For Al4Ga2As3P3 (Pm), the biaxial strain in the (001) plane is sought at which the mean nearest-neighbour distance comes to 2.3712 Å within 0.0007 Å. The runs use PBEsol in VASP. Calculations are available only at the following settings: -1.5, -1, -0.5 and 0 %.

Starting at 0 %, the value comes out as 2.3857 Å. Because stretching a crystal usually moves its atoms apart and the value so far is too high, −0.5 % is the setting to try next. It gives 2.3812 Å. The last two runs, joined by a straight line, meet the target at about −1.61 %. The run at −1.5 %, the nearest available, gives 2.3716 Å. The value falls inside the tolerance around the target, 2.3712 Å, and the search ends.